# The density of Ta2AsP (Imm2) as a function of biaxial strain in the (001) plane

The question here is which biaxial strain in the (001) plane gives Ta2AsP (Imm2) a density of 12.07 g/cm³, within 0.02 g/cm³, and we settled it with r2SCAN calculations in GPAW. The available runs are restricted to -3, -2, -1 and 0 %, and intermediate settings were not computed.

The search began at 0 %, where the value is 11.70 g/cm³. Given that stretching a crystal usually lowers its density, a value that is too low points toward -2 %, and the run there gave 11.95 g/cm³. The last two runs, joined by a straight line, suggest roughly -3.0 %, and the nearest setting we could use, -3 %, yields 12.07 g/cm³. With this the target of 12.07 g/cm³ is met within the tolerance, and the search is complete.